For WTeSe (single layer), the biaxial strain in its plane giving a film height of 3.47 Å within 0.01 Å is located with CHGNet 0.3.0 calculations in the chgnet package. The settings available for runs are limited to -2, -1, 0, +1 and +2 %.

The first run, at 0 %, gives 3.50 Å. Since the result is too high and one run does not show the direction, −1 % is tried next. The result is 3.54 Å.

The linear estimate based on the last two runs is +0.7 %. Taking the nearest available setting, +1 %, yields 3.47 Å. The target of 3.47 Å is thus met within the tolerance, and the search is concluded after three runs.